The aim is to identify which of 8 crystals of space group C222 that contain oxygen has a transverse speed of sound of 2.072 km/s within 0.050 km/s. Candidates are calculated one after another with PBEsol in VASP 6.6.1.

The volume per atom of each candidate, known from earlier calculations, is listed below.

```
candidate  volume per atom (Å³)
ZrHf2O6                  24.584
HfSi2GeO8                10.405
WSi2O6                   15.257
Sc2TaNbO8                13.081
Zr3TiO8                  13.492
Zr3HfO8                  14.105
ZrTi3O8                  12.063
ZrGe2SnO8                12.345
```

Among crystals of space group C222 that contain oxygen, earlier results show that the transverse speed of sound is mostly lower where the volume per atom is larger. The candidates are chosen with this in mind. The first candidate is Zr3TiO8, for which a transverse speed of sound of 2.981 km/s is obtained. A larger volume per atom is sought in the next candidate because the last result lies above the target. This leads to WSi2O6, with 15.257 Å³, which gives 2.098 km/s. The target is thereby met within the tolerance, and this crystal is taken as the one looked for.